At which pressure does the lattice parameter a of Cu5W (P6_322) reach 4.3875 Å, within 0.0040 Å? We answer this with WC calculations in GPAW 26.7.0. Only the settings 0, 3, 6, 9 and 12 GPa can be used.

We start at 0 GPa. The result is 4.4622 Å. The last result is too high, and pressure usually shortens the lattice parameters. The next setting is 6 GPa. It yields 4.4211 Å. From a straight line through the last two points, the target lies at about 10.9 GPa. The run at 12 GPa gives 4.3852 Å. This value is within the tolerance of the target. The search took three runs in total.